This memo records a search among 16 films that contain oxygen for an ionisation energy of 3.833 eV within 0.100 eV, calculating one candidate at a time with PBEsol in the unnamed code. Candidate mean nearest-neighbour distances from earlier calculations are tabulated below.

| candidate | crystal structure | film | mean nearest-neighbour distance (Å) |
|---|---|---|---|
| ZnMoO4(001) | P2/c | 4.9 Å | 1.79 |
| Mg4ZnO5(100) | C2/m | 4.3 Å | 1.85 |
| LaSbO4(010) | Pbcn | 12.9 Å | 2.03 |
| Al2Ga2SiO8(001) | C2/m | 22.4 Å | 1.78 |
| NbGaO4(010) | Cmmm | 6.7 Å | 1.92 |
| ZrO2(100) | P4_2/nmc | 7.2 Å | 2.01 |
| GaInO3(0001) | R-3 | 18.8 Å | 1.99 |
| In2O3(10-11) | R-3c | 9.1 Å | 2.07 |
| Ba2ZrO4(100) | I4/mmm | 10.4 Å | 2.22 |
| RbBrO3(11-20) | R3m | 9.2 Å | 1.92 |
| MgGeO3(10-11) | R-3 | 16.4 Å | 1.88 |
| ZnSiO3(11-20) | R-3 | 9.5 Å | 1.77 |
| ZnO(110) | P4_2/mnm | 13.7 Å | 1.91 |
| SiO2(0001) | P3_221 | 5.4 Å | 1.58 |
| Mg2ZnCdO4(11-20) | P3m1 | 6.6 Å | 1.94 |
| Cu2O(111) | Pn-3m | 12.2 Å | 1.83 |

Among films that contain oxygen, mean nearest-neighbour distance and ionisation energy mostly move in opposite directions in earlier results: a larger mean nearest-neighbour distance goes with a lower ionisation energy. The search uses this.

Candidate 1: GaInO3(0001). Result: 6.240 eV. The last value is too high. Moving to a larger mean nearest-neighbour distance, the next candidate is Ba2ZrO4(100), with 2.22 Å. It gives 3.831 eV. The target of 3.833 eV is met by this crystal, and the search stops here.